This section searches 11 films with (100) faces for one with a band gap of 6.5 eV, to within 0.2 eV. Candidates are calculated one at a time with r2SCAN in the unnamed code.

The following table collects the mean nearest-neighbour distance of every candidate, taken from earlier calculations.

| candidate | crystal structure | film | mean nearest-neighbour distance (Å) |
|---|---|---|---|
| InNiAg(100) | I4mm | 6.3 Å | 2.59 |
| SiO2(100) | P4_32_12 | 7.5 Å | 1.61 |
| SrS3(100) | Aea2 | 13.5 Å | 2.30 |
| Al2Ga3Sb4As(100) | Imm2 | 8.6 Å | 2.59 |
| YSc4N5(100) | C2/m | 9.4 Å | 2.10 |
| SrAlGaSe4(100) | P4/nbm | 7.7 Å | 2.51 |
| Al2Ru(100) | Fddd | 8.2 Å | 2.49 |
| Ca2SnO4(100) | Pbam | 5.7 Å | 2.11 |
| Ga2AgAsSe2(100) | I-4m2 | 10.0 Å | 2.45 |
| BaMgAgGe2(100) | I-4m2 | 4.5 Å | 2.73 |
| ZrO2(100) | P2_1/c | 15.2 Å | 2.06 |

For films with (100) faces, it is known from earlier results that the mean nearest-neighbour distance and the band gap mostly move in opposite directions: those with a larger mean nearest-neighbour distance tend to have a smaller band gap. This served as a guide in choosing.

1. The first candidate is SrS3(100), and its band gap comes out as 1.4 eV.
2. The value falls short of the target, and the search therefore moves to a smaller mean nearest-neighbour distance. For SiO2(100), with a mean nearest-neighbour distance of 1.61 Å, the result is 6.5 eV.

The result agrees with the target of 6.5 eV within the tolerance, and the search among the crystals ends here.